The aim is to identify, among 12 molybdenum vacancies in crystals that contain sulfur, a crystal whose defect formation energy is 5.0 eV within 0.1 eV. Candidates are calculated sequentially with PBE+D3(BJ), using VASP 6.6.1. Earlier calculations give the following values of outward shift of the neighbours for the candidates.

| candidate | crystal structure | defect | mean outward shift of neighbours (Å) |
|---|---|---|---|
| NbMoS4 | P-6m2 | Mo vacancy, cell of 23 atoms | 0.043 |
| NbMoSe2S2 | P3m1 | Mo vacancy, cell of 23 atoms | 0.028 |
| Mo2SeS3 | P3m1 | Mo vacancy (next to 3 S and 3 Se), cell of 23 atoms | -0.054 |
| TiMo3Te4S4 | P3m1 | Mo vacancy (next to 3 S and 3 Te), cell of 35 atoms | 0.004 |
| WMoS4 | P-6m2 | Mo vacancy, +2% biaxial strain in the (0001) plane, cell of 23 atoms | 0.016 |
| Mo4Se3S5 | P3m1 | Mo vacancy (site 2 of 4), cell of 35 atoms | -0.110 |
| WMoTeS3 | Imm2 | Mo vacancy (site 1 of 2), cell of 23 atoms | 0.016 |
| NbMo3S8 | P-6m2 | Mo vacancy (site 1 of 2), cell of 35 atoms | 0.061 |
| MoS2 | P6_3/mmc | Mo vacancy, +1.5% biaxial strain in the (0001) plane, cell of 23 atoms | 0.006 |
| W2Mo2Se3S5 | P3m1 | Mo vacancy (site 1 of 2), cell of 35 atoms | 0.071 |
| NbWMo2S8 | P3m1 | Mo vacancy (site 1 of 2), cell of 35 atoms | 0.062 |
| WMoSe3S | P3m1 | Mo vacancy, −2% biaxial strain in the (0001) plane, cell of 23 atoms | -0.097 |

Earlier results show that for molybdenum vacancies in crystals that contain sulfur the defect formation energy is mostly higher when the outward shift of the neighbours is larger. The choice of candidates follows this trend.

The Mo vacancy in WMoTeS3 is calculated first. Its defect formation energy is 6.6 eV.

As the result lies above the target, the Mo vacancy in Mo2SeS3 is chosen next for its smaller outward shift of the neighbours of -0.054 Å. It yields 5.8 eV.

With the value too high, the next choice is the Mo vacancy in WMoSe3S, whose outward shift of the neighbours of -0.097 Å is smaller. The calculation gives 5.0 eV.

The result agrees with the target of 5.0 eV within the tolerance, and this crystal is therefore the one that was sought.